The aim is to find the biaxial strain in the (100) plane at which In2Ni6BiSb (Pmm2) has a mean nearest-neighbour distance of 2.508 Å (within 0.001 Å), using r2SCAN calculations carried out with VASP. At -1, -0.5, 0, +0.5 and +1 %, and at no other setting, runs could be performed.

A value of 2.502 Å is obtained in the first run, at 0 %. So far the result is too low, and stretching a crystal usually moves its atoms apart. The search therefore moves to +1 %, where the value is 2.516 Å.

From a straight line through the two most recent results, the target should be met at roughly +0.43 %. At +0.5 %, the nearest available setting, the result is 2.509 Å. With this value inside the tolerance, the search is complete.